Finding the biaxial strain in the (11-20) plane that gives ZnCd5Te6 (P3m1) a target minimum direct gap

We want the biaxial strain in the (11-20) plane at which ZnCd5Te6 (P3m1) has a minimum direct gap of 0.57 eV, give or take 0.01 eV. The runs below use LDA in VASP. The choice is limited to 0, +0.75, +1.5 and +2.25 %, so any answer has to be one of those.

Starting at 0 %, the run gives 0.64 eV.

Too high on the first try, and that try was already at one end of the range. So the remaining candidates all lie on one side, and the next run uses +0.75 %, giving 0.57 eV.

The result is within the tolerance around the target, which ends the search after two runs.